**Search over share of In replaced by Ga for a set elastic constant C12 of AlIn3O6 (R3)**

Goal for AlIn3O6 (R3): find the share of In replaced by Ga that gives an elastic constant C12 of 155.8 GPa, to within 0.8 GPa. Runs are done in the unnamed code at the PBEsol level. Runs can be done only at 0, 33.3, 66.7 and 100 %.

Starting at 33.3 %, the calculation gives 157.6 GPa. Too high so far, and one run does not show which way to go. A second run at 0 % gives 155.6 GPa. That meets the target: 0 %, with 155.6 GPa, after two runs. Between the runs, the exact value of 155.8 GPa would be hit at roughly 3.3 %.